**Which of the crystals that contain magnesium has the wanted minimum direct gap?**

The task is to find which of 10 crystals that contain magnesium has a minimum direct gap of 3.2 eV, within 0.1 eV. For this, the minimum direct gap of one candidate after another is calculated with WC, using FLEUR. A different method, r2SCAN, had been used to relax the crystal structures before these calculations were made. The following table lists the mean atomic mass of each candidate, which is already known.

```
candidate   structure  mean atomic mass (u)
Mg2PBr          P-6m2                 39.87
MgHfZnSnO6         R3                 48.29
MgHgTe2         I-42d                120.02
MgZnSe2         P-4m2                 61.91
MgCdSe2          P3m1                 73.66
MgO         CsCl type                 20.15
Mg2ZrSnO6       Fm-3m                 35.45
MgZn3SeS3        P3m1                 49.45
MgZnO2          P-4m2                 30.42
MgH2             Pa-3                  8.77
```

In earlier results for crystals that contain magnesium, crystals with a higher mean atomic mass mostly showed a smaller minimum direct gap. Candidates are therefore picked with this trend in mind.

1. The search is started with Mg2PBr. Its minimum direct gap comes out as 0.8 eV.
2. This result is too low, so a crystal with a lower mean atomic mass is chosen next: MgH2, whose mean atomic mass is 8.77 u. It gives 3.2 eV.

The target, 3.2 eV, is met within the tolerance, so the search ends with this crystal after two runs.